### Pressure as a control on the lattice parameter c of Hf5Al2C3 (R-3m)

The task is to find the pressure at which the lattice parameter c of Hf5Al2C3 (R-3m) reaches 49.80 Å, within 0.07 Å, using PBE calculations in CP2K. The available settings were limited to 0, 4, 8 and 12 GPa.

The first run, at 0 GPa, gives 51.09 Å. It is known that pressure usually shortens the lattice parameters. With the current value too high, this points to 4 GPa, and the result there is 50.60 Å. The last two runs, joined by a straight line, point to about 10.5 GPa. The run is made at 12 GPa, the nearest available setting, with a result of 49.77 Å. That result lies close enough to 49.80 Å, so no further run is needed.